The task is to find which of 13 crystals that contain silver has a density of 15.5 g/cm³, within 0.3 g/cm³. The density is calculated with PBEsol in VASP, one candidate at a time. The table below gives the mean atomic mass of each candidate, which is known beforehand.

```
candidate           mean atomic mass (u)
AlAg2 (Cmcm)                       80.91
In2Ag2Sb (Cm)                     113.43
Ag3Pd3Sn2 (Pmm2)                  110.04
SrIn2Ag (P4/mmm)                  106.28
Co2Cu2Ag (R-3m)                    70.57
In3Ag3Bi2N2 (P4mm)                111.40
AlGa2Ag3O6 (C2/m)                  48.84
AgAu4Sb (P-6m2)                   169.59
CoCuAgBi (P3m1)                   109.83
Lu4Ag2AuPt (R-3m)                 163.46
SrAg4BiSb (R3m)                   121.41
NiAg (Cmmm)                        83.28
InAgAu2 (F222)                    154.16
```

Among crystals that contain silver, a higher mean atomic mass has mostly gone together with a higher density in earlier results, and the search makes use of this.

First we calculate SrAg4BiSb, which gives 8.7 g/cm³.

This is too low, so the next candidate should have a higher mean atomic mass: Lu4Ag2AuPt, with a mean atomic mass of 163.46 u. It gives 13.2 g/cm³.

The value falls short, so we pick AgAu4Sb, whose mean atomic mass is higher at 169.59 u. It yields 15.3 g/cm³.

Since the result is within the tolerance, the search has found its crystal.